The task is to find, among 14 crystals of the WC type, a crystal whose lattice parameter c is 4.1656 Å within 0.0700 Å. I run r2SCAN in GPAW for one candidate after another.

The mean atomic mass is known for all candidates. The table below shows it.

| candidate | mean atomic mass (u) |
|---|---|
| MoC | 53.98 |
| YTe | 108.25 |
| AlP | 28.98 |
| AuPt | 196.03 |
| TaCo | 119.94 |
| LiIr | 99.58 |
| WN | 98.92 |
| ZrTe | 109.41 |
| InAg | 111.34 |
| InPd | 110.62 |
| GaP | 50.35 |
| TaP | 105.96 |
| NbS | 62.48 |
| TiCu | 55.71 |

Among crystals of the WC type, earlier results show that a higher mean atomic mass mostly comes with a larger lattice parameter c. So I use the mean atomic mass to decide which candidate to try.

For GaP, the first candidate, I get a lattice parameter c of 3.0934 Å. Since the value is too low, I move to InAg, whose mean atomic mass is higher at 111.34 u. The result is 4.6333 Å. A straight line through the last two results puts the target at a mean atomic mass of about 92.82 u. Of the candidates left, WN comes nearest (98.92 u), and it gives 2.8903 Å. The last two results, joined by a straight line, point to a mean atomic mass of about 108.01 u. I pick YTe, the nearest remaining candidate with 108.25 u, which gives 4.0330 Å. I need a higher value, so I go to a crystal with a higher mean atomic mass. For InPd, with 110.62 u, I get 4.1830 Å. This is the crystal I was looking for, so the search ends after five runs.